# Finding the biaxial strain in the (0001) plane that gives GaInP2 (P3m1) a chosen minimum direct gap

We want to find the biaxial strain in the (0001) plane at which GaInP2 (P3m1) has a minimum direct gap of 0.820 eV, within 0.030 eV. To find it, we use calculations with HSE06@PBE, carried out in GPAW. The crystal structures were relaxed beforehand with PBE, a different method from the one used for these values. Calculations are available only at the following settings: 0, +1.5, +3 and +4.5 %.

The search begins at 0 %, where the result is 1.375 eV. Since the first run already sat at one end of the range of settings and its value was too high, the remaining candidates all lie on one side of it. Of these, +1.5 % comes next, and it gives 1.195 eV. Taking the last two runs and joining them with a straight line, we expect the target at roughly +4.6 %. The closest available setting, +4.5 %, gives 0.804 eV. The search therefore ends after three runs, since the result is within the tolerance.